We are looking for a crystal among 10 crystals of three elements whose Debye temperature is 178.10 K to within 10.00 K. The Debye temperature is calculated for one candidate after another, using PBEsol in GPAW.

The table below lists the volume per atom for each candidate, taken from earlier calculations.

\begin{tabular}{lrr}
\hline
candidate & structure & volume per atom (Å³) \\
\hline
BeCd2Se3 & P3m1 & 24.169 \\
HfGeO4 & P-42\_1m & 10.999 \\
SiGe2Pb & P-4m2 & 25.870 \\
Cd5Te4Se & R3m & 32.641 \\
Al8SbAs7 & Pmm2 & 23.679 \\
HfNi2Sn & Heusler & 14.888 \\
CdSnAs2 & I-42d & 27.861 \\
NbMoGe4 & P4/mmm & 15.366 \\
InAg2Au & P-3m1 & 18.235 \\
Li6BiSb & P4/mmm & 17.893 \\
\hline
\end{tabular}

Among crystals of three elements, earlier results show that the Debye temperature is mostly lower when the volume per atom is larger. This guided which candidate we tried.

The first candidate is HfNi2Sn, and its Debye temperature comes out as 295.89 K. That is too high. The next candidate should have a larger volume per atom, so we choose InAg2Au, with 18.235 Å³, and obtain 178.55 K. With this result the crystal meets the requirement, and the search stops.